This search looks among 14 crystals of the CsCl type for one whose shear modulus is 43 GPa within 4 GPa, calculating candidates one by one with PBEsol in SIESTA. The formation energy of each candidate is known from earlier calculations and is listed in the following table.

| candidate | formation energy (eV/atom) |
|---|---|
| TaW | -0.1009 |
| TiRu | -0.7741 |
| SrCa | 0.0014 |
| NbMo | -0.1304 |
| VCr | -0.0802 |
| ScRu | -0.5266 |
| AuPt | 0.1298 |
| ZnAu | -0.2662 |
| AlRh | -1.0858 |
| VMo | -0.1300 |
| AlPd | -0.8818 |
| RuSi | -0.7016 |
| TiFe | -0.4392 |
| LiMg | -0.0688 |

Among crystals of the CsCl type, a higher formation energy has mostly gone with a lower shear modulus in earlier results, which helped direct the search.

The search starts with VMo, for which the shear modulus is 74 GPa. The value exceeds the target, so the next candidate has a higher formation energy. This is AuPt, with 0.1298 eV/atom, and it gives 42 GPa. That places it within the tolerance, and the search concludes after two runs.